Thickness of a film with (010) faces as a route to a target ionisation energy in GaIn3P4 (Cm)

Task: find the thickness of a film with (010) faces that gives GaIn3P4 (Cm) an ionisation energy of 5.326 eV, within 0.020 eV. The answer comes from PBEsol calculations done in Quantum ESPRESSO. The available settings are 4.1, 6.1, 8.1 and 10.2 Å, and no others can be run.

At 8.1 Å, the first value is 5.415 eV. The result is too high, but a single run does not show the direction. The next run, at 4.1 Å, gives 5.654 eV.

That step moved away from the target. So the next run goes the other way, to 10.2 Å. It gives 5.316 eV. That lies within the tolerance around the target of 5.326 eV. The search stops here.